Our target is a mean nearest-neighbour distance of 2.054 Å for ScAgO3 (P6_3cm), within 0.001 Å. We vary the pressure and calculate each setting with TPSS in VASP. At present the workflow accepts just the settings 0, 2, 4 and 8 GPa.

At 0 GPa, the first calculation yields 2.062 Å. The last run leaves the value too high. It is known that pressure usually brings the atoms closer together. Accordingly, the next run takes 4 GPa, giving 2.050 Å.

The last two runs define a straight line that meets the target at roughly 2.7 GPa. We take 2 GPa, the nearest available setting, and obtain 2.056 Å. The search ends without a match. Settings 2 GPa and 4 GPa are neighbours and enclose 2.054 Å, yet both miss the tolerance. Of the two, 2 GPa gives the closer value, 2.056 Å, and a linear estimate places the target near 2.7 GPa.